Among 10 antimony-doped crystals, one with a substitution energy of 2.77 eV, within 0.10 eV, is sought. The substitution energy is calculated for one candidate after another with PBE in the unnamed code. The candidates are listed below together with their change in volume per atom, taken from earlier calculations.

| candidate | crystal structure | defect | change in volume (%) |
|---|---|---|---|
| Li2MgBi | P4/mmm | Sb-doped, cell of 32 atoms | -0.90 |
| NbReSi | P-62m | Sb-doped, cell of 27 atoms | 3.47 |
| AlAgSeS | R3m | Sb-doped, +3% biaxial strain in the (0001) plane, cell of 28 atoms | 1.32 |
| GeSn | R-3m | Sb-doped, cell of 28 atoms | 0.52 |
| Si3Se2O4 | C2 | Sb-doped, cell of 27 atoms | 2.44 |
| LiRh2Si2 | P4/mbm | Sb-doped, cell of 30 atoms | 2.93 |
| Al2Ga2AsPN2 | P2 | Sb-doped, cell of 32 atoms | 2.47 |
| Cd5Hg2Te6Se | Imm2 | Sb-doped, cell of 28 atoms | -0.23 |
| Ag2S | Cmcm | Sb-doped, cell of 24 atoms | 2.95 |
| AlInHgSe2S2 | C2 | Sb-doped, cell of 35 atoms | 1.93 |

Among antimony-doped crystals, a higher substitution energy is mostly seen where the change in volume per atom is larger, according to earlier results. This guides the selection.

For Sb-doped Cd5Hg2Te6Se, taken first, the substitution energy is found to be 1.39 eV.

This is too low, so a crystal with a larger change in volume per atom is taken next: Sb-doped AlInHgSe2S2, with 1.93 %. It gives 1.48 eV.

The value lies below the target. The next candidate, Sb-doped Ag2S, has a larger change in volume per atom (2.95 %) and yields 1.20 eV.

Contrary to the rule of thumb, Sb-doped Ag2S gives a value further from the target, which shows that the change in volume per atom is not the only factor. The search goes on. As the value is too low, Sb-doped NbReSi is calculated next, its change in volume per atom being larger at 3.47 %. The result is 2.84 eV.

The target value of 2.77 eV is reached with this crystal, after four runs in total.